**Finding a crystal with a given formation energy among crystals of space group P4/mmm**

Here is a search problem. Which of these 14 crystals of space group P4/mmm has a formation energy of -1.2684 eV/atom to within 0.0800 eV/atom? We answer it with VASP at the PBEsol level, one candidate after another.

The table below lists the mean nearest-neighbour distance of each candidate, known from earlier calculations.

\begin{tabular}{lr}
\hline
candidate & mean nearest-neighbour distance (Å) \\
\hline
TaVN2 & 2.12 \\
CdSnTeS & 2.85 \\
Ti2ZnPd & 2.70 \\
RbHf2AlO6 & 2.02 \\
SbAs & 2.84 \\
BaSrRu2O6 & 2.13 \\
Na5NiSN2 & 2.21 \\
NiHg & 2.68 \\
Ca2MgSbN & 2.48 \\
RuSnPb2O6 & 2.15 \\
Zr2CN & 2.31 \\
Li2InSb & 2.94 \\
CrReO6 & 1.84 \\
SrAsNO2 & 2.07 \\
\hline
\end{tabular}

For crystals of space group P4/mmm, earlier results show the mean nearest-neighbour distance and the formation energy mostly rising together, so a larger mean nearest-neighbour distance suggests a higher formation energy. That guides our choice.

Starting with TaVN2, we get -1.1418 eV/atom.

Since the result exceeds the target, the next candidate has a smaller mean nearest-neighbour distance. This is SrAsNO2 (2.07 Å), which gives -1.2443 eV/atom.

The calculation for SrAsNO2 gives -1.2443 eV/atom, which meets the target of -1.2684 eV/atom. In all, the search needed two runs.